The question is which thickness of a film with (11-20) faces brings the minimum direct gap of Hg2SeS (P3m1) to 0.783 eV, within 0.040 eV. It is answered with PBEsol in the unnamed plane-wave code. Values are available at 4.2, 6.4, 8.5 and 10.6 Å. Other settings have no entries.

The search begins at 10.6 Å, with a result of 0.556 eV. The first result, from an end setting, was too low. Settings on one side are all that is left. We try 6.4 Å next. The result is 1.037 eV. The target lies between the results at 6.4 Å and 10.6 Å. So the next run is at 8.5 Å, between them. It gives 0.771 eV. The target is met within the tolerance. The search ends after three runs.